Matching a target elastic constant C13 across crystals of space group I4mm

For 13 crystals of space group I4mm, PET-MAD-S 1.6 calculations in UPET determine the elastic constant C13 one crystal at a time until one matches 42.68 GPa within 3.00 GPa.

The following table lists the mean nearest-neighbour distance for each candidate, taken from earlier calculations.

```
candidate   mean nearest-neighbour distance (Å)
Cd5TeSe2S2                                 2.71
AlGaInSb3                                  2.74
AlGaInN3                                   2.00
Zr4Hf3C2N5                                 2.28
YScInN3                                    2.26
AlGaInAs3                                  2.54
Ti2VC2N                                    2.11
ZrHf2Nb2N5                                 2.23
BaRh2AsP                                   2.58
InCu2Au2Sn                                 2.69
ScIrSi3                                    2.44
AlGaInP3                                   2.44
ScAlGaN3                                   2.02
```

This trend holds for crystals of space group I4mm in earlier results: as the mean nearest-neighbour distance gets larger, the elastic constant C13 mostly gets lower. It guides which candidate comes next.

First, we calculate YScInN3 and obtain 120.29 GPa. That is too high, so the next candidate has a larger mean nearest-neighbour distance: AlGaInSb3, at 2.74 Å. It gives 23.32 GPa. A straight line through the last two results puts the target at a mean nearest-neighbour distance of about 2.64 Å. Among the remaining candidates, InCu2Au2Sn comes nearest (2.69 Å), and it gives 88.26 GPa. The last two results, joined by a straight line, point to a mean nearest-neighbour distance of about 2.73 Å. Of the candidates left, Cd5TeSe2S2 lies closest with 2.71 Å. It gives 41.67 GPa. This crystal meets the target, and the search ends.